The aim is the strain along [100] under uniaxial stress giving Hf5TiN6 (P4/mmm) a transverse strain of 0.559 %, within 0.050 %, found by PET-OMAD-S calculations in UPET. Values exist only at -2, -1, +1 and +2 %, with no intermediate settings.

Initially, at -1 %, the value is 0.267 %.

The result is too low, and because a crystal that is stretched in one direction usually shrinks across it, the correction points toward -2 %. The run there gives 0.536 %. This meets the target within the tolerance and concludes the search.